The target is a volume per atom of 19.843 Å³, within 0.600 Å³. The candidates are 11 crystals of space group R3m. Each is calculated in turn with PBE in SIESTA 5.4.2. The following table shows the mean atomic mass for each candidate. These values are known in advance.

| candidate | mean atomic mass (u) |
|---|---|
| B2PN | 16.65 |
| TiZnTeC | 63.21 |
| ZrSiGe2 | 66.14 |
| In2PN | 68.66 |
| Mn4Te2SeS | 73.25 |
| Ga2PN | 46.11 |
| Al2PN | 24.74 |
| In2SbP | 95.59 |
| LiNbO3 | 29.57 |
| Zn4CdO5 | 45.39 |
| ZnCuSe2 | 71.72 |

We limit the rule to crystals of space group R3m. For these, earlier results show that a higher mean atomic mass mostly means a larger volume per atom. The next candidate is chosen accordingly. We start with ZnCuSe2. The result is 23.052 Å³. The value is too high. We choose TiZnTeC, whose mean atomic mass is lower, at 63.21 u. It returns 20.118 Å³. That is the crystal we wanted. The search took two runs.